### Finding the biaxial strain in the (100) plane that gives AlGa5In2N8 (Cm) a target volume per atom

Using PBEsol in VASP, the biaxial strain in the (100) plane was adjusted from run to run to bring the volume per atom of AlGa5In2N8 (Cm) to 12.70 Å³, within 0.04 Å³. The available settings are limited to 0, +1.5, +3 and +4.5 %.

The first run, at 0 %, gives 12.19 Å³. The current value is too low, and stretching a crystal usually gives it more volume. The search therefore continued with +1.5 %, which produced 12.46 Å³. A straight line through the last two runs reaches the target at about +2.8 %. The nearest available setting is +3 %, which gives 12.72 Å³. That lies close enough to 12.70 Å³, and the search stops after three runs.

Each run mentioned above appears in the table that follows, listed in the order in which it was carried out.

| strain (%) | volume per atom (Å³) |
|---|---|
| 0 | 12.19 |
| 1.5 | 12.46 |
| 3 | 12.72 |